This section records a search among 8 films that contain silicon for one with a minimum direct gap of 1.927 eV, within 0.050 eV. Each candidate was calculated in turn with LDA in VASP 6.6.1. The table below lists the mean nearest-neighbour distance of each candidate, taken from earlier calculations.

```
candidate      crystal structure                               film  mean nearest-neighbour distance (Å)
NaAlSi(100)               P4/nmm                              4.1 Å                                 2.57
In2Si2O7(110)               C2/m                             10.3 Å                                 1.72
ZnSiN2(11-20)                R3m                              6.1 Å                                 1.74
SiPbC2(11-20)               P3m1                              3.4 Å                                 1.86
Si3Cl(0001)                    –  10 Å, H-capped, Cl at the surface                                 2.20
Si6PN5O3(110)                  –             14 Å, P at the surface                                 1.69
HfSiC2(11-20)               P3m1                             10.0 Å                                 1.90
HfSiO4(010)                 Cmmm                              6.5 Å                                 1.81
```

I relied on a trend seen in earlier results for films that contain silicon: where the mean nearest-neighbour distance is larger, the minimum direct gap mostly falls.

1. For the first candidate, ZnSiN2(11-20), the minimum direct gap is 1.521 eV.
2. The result lies below the target, so the next candidate was Si6PN5O3(110), with a smaller mean nearest-neighbour distance of 1.69 Å. Its result is 1.924 eV.

I therefore take this crystal as the answer to the search, after two runs in total.